Crystals that contain germanium screened for a target shear modulus

Which of 9 crystals that contain germanium has a shear modulus of 122.31 GPa, within 2.00 GPa? The shear modulus is calculated with PBEsol in VASP, one candidate at a time.

The mean nearest-neighbour distance of each candidate, taken from earlier calculations, is listed below.

```
candidate                  mean nearest-neighbour distance (Å)
Si5Ge (P3m1)                                             2.358
MgGeSe3 (R-3)                                            2.566
Ge4TeSe3 (Cmmm)                                          2.795
Mg2Ge (P4/nmm)                                           2.705
Be2GeSnP4 (I-4)                                          2.225
Si3Ge3N8 (C2)                                            1.763
ZrGeO3 (cubic perovskite)                                2.215
MgGeSnS3 (P3m1)                                          2.683
Ba3GeS4 (Pm-3m)                                          3.096
```

For crystals that contain germanium, a larger mean nearest-neighbour distance has mostly been found together with a lower shear modulus in earlier results. The next candidate was selected on this basis.

The first candidate is Mg2Ge. Its shear modulus comes out as 30.39 GPa. Below target, hence a candidate with a smaller mean nearest-neighbour distance: ZrGeO3 (mean nearest-neighbour distance 2.215 Å) gives 69.43 GPa. This is too low, so a crystal with a smaller mean nearest-neighbour distance is taken next: Si3Ge3N8, with 1.763 Å. It gives 122.09 GPa. With this result the search ends, since this crystal is the one being looked for.